To see where the volume per atom of Co7Pd3 (P3m1) comes to 12.364 Å³ within 0.005 Å³, I varied the strain along [1-100] under uniaxial stress and calculated each case with PET-OMat-S in UPET. The settings available to me are -1, -0.5, 0, +0.5 and +1 %, and nothing in between.

The first calculation was at 0 %. It came out at 12.391 Å³. The value so far was too high. Since stretching a crystal usually gives it more volume, I knew which side to go to, and the next run at -1 % gave 12.342 Å³.

The last two runs, joined by a straight line, point to about -0.55 %. I went with -0.5 %, the closest I could do, which gave 12.366 Å³. Close enough to the target, so I stopped here.